For BN (wurtzite), we search for the pressure that gives a minimum direct gap of 9.05 eV within 0.01 eV. The calculations use r2SCAN in Quantum ESPRESSO 7.5. Before these calculations, the crystal structures are relaxed with PBEsol. The available settings are 0, 4, 8 and 16 GPa, and no others.

Our first run uses 0 GPa and returns 8.94 eV. A first result below the target at the outermost setting leaves only one direction open. The search therefore turns to 4 GPa and finds 9.00 eV.

The last two runs, joined by a straight line, point to about 7.3 GPa. At 8 GPa, the nearest available setting, the result is 9.05 eV. The result meets the target within the tolerance, and the search stops after three runs.